The mean nearest-neighbour distance of ZrCd2 (I4/mmm) depends on the thickness of a film with (110) faces. Target: 2.994 Å, tolerance 0.002 Å. Each run is a PBEsol calculation in VASP 6.6.1. The calculations cover 4.4, 6.6, 8.8 and 11 Å. No other settings are available.

First run, at 11 Å: 3.001 Å. The first run used a setting at the end of the range. Its result was too high. Only settings on one side remain. The next run uses 6.6 Å. It gives 2.990 Å. The results at 6.6 Å and 11 Å bracket the target. We run at 8.8 Å. Result: 2.994 Å. This falls within the tolerance, and the search is done.